Search for the biaxial strain in the (001) plane that gives TaNbAl12Mo2 (Pmmm) a target strain normal to the plane

At which biaxial strain in the (001) plane does the strain normal to the plane of TaNbAl12Mo2 (Pmmm) come to 1.863 %, within 0.200 %? Calculations with PET-OMat-S, run in UPET 0.3.1, are used to answer this. Runs are restricted to the settings -3, -1.5, +1.5 and +3 %.

A first run at +1.5 % gives -0.793 %.

The value so far is too low. Since a crystal that is stretched in a plane usually gets thinner across it, -3 % was run next. It gave 1.728 %. The target of 1.863 % is met within the tolerance. The search is complete after two runs.